## Locating a target formation energy among crystals of four elements

One candidate at a time, the formation energy of 12 crystals of four elements is calculated with r2SCAN in the unnamed code until one lies within 0.08 eV/atom of −2.00 eV/atom.

Earlier calculations give the volume per atom of each candidate, as listed below.

```
candidate    structure  volume per atom (Å³)
ScGaIn2O6           R3                11.605
RbKW2O6          Fm-3m                12.289
Mg2Cd2HgTe5        R3m                34.709
YCdPt2P         P4/nmm                19.378
Sr4Al3GaGe4      P-6m2                25.323
Sc4AlInN6         C2/m                11.093
VPtRu3Si5         P4mm                12.762
SiGeSn2O8         Imm2                10.321
HfSiSnC           P3m1                18.854
Al6Co3PtRu2     P4/mmm                12.544
GaAgHg2Te4       I-42m                33.047
SrZr2PbS6         Pmm2                26.009
```

Among crystals of four elements, a larger volume per atom has mostly gone with a higher formation energy in earlier results. The choice of candidates follows this trend.

The search opens with HfSiSnC, which gives 0.60 eV/atom. Too high. Next comes Sc4AlInN6, whose volume per atom is smaller, at 11.093 Å³, and its result is −1.62 eV/atom. The value lies above the target, so the search turns to a smaller volume per atom and takes SiGeSn2O8, at 10.321 Å³. This gives −2.01 eV/atom. Its value matches the target of −2.00 eV/atom within the tolerance, so the search ends here.